Finding the right basal-plane lattice thermal conductivity at 300 K among crystals of space group P-4m2

We looked among 11 crystals of space group P-4m2 for one whose basal-plane lattice thermal conductivity at 300 K came to 12.9 W/(m K), within 3.0 W/(m K), calculating one candidate after another with PET-OMAD-S in UPET 0.3.1. Earlier calculations had already given the transverse speed of sound of each candidate, as listed below.

```
candidate    transverse speed of sound (km/s)
ScAl2Ga3N6                               4.09
Cd2TeS                                   1.63
ScAlN2                                   4.26
MgZnTe2                                  1.85
Al3InSb2As2                              2.53
CdZnS2                                   2.30
CuInS2                                   2.20
ScInN2                                   2.86
ZnBeS2                                   3.63
Mg3HgS4                                  2.15
GaInN2                                   3.26
```

Earlier results for crystals of space group P-4m2 showed that those with a higher transverse speed of sound mostly had a higher basal-plane lattice thermal conductivity at 300 K, and this guided the choice. Cd2TeS was calculated first. Its basal-plane lattice thermal conductivity at 300 K came to 4.9 W/(m K). That was too low, so the next candidate had a higher transverse speed of sound: MgZnTe2, with 1.85 km/s. It gave 11.4 W/(m K). That was close enough to 12.9 W/(m K), so this crystal was the one the search had been looking for. It took two runs.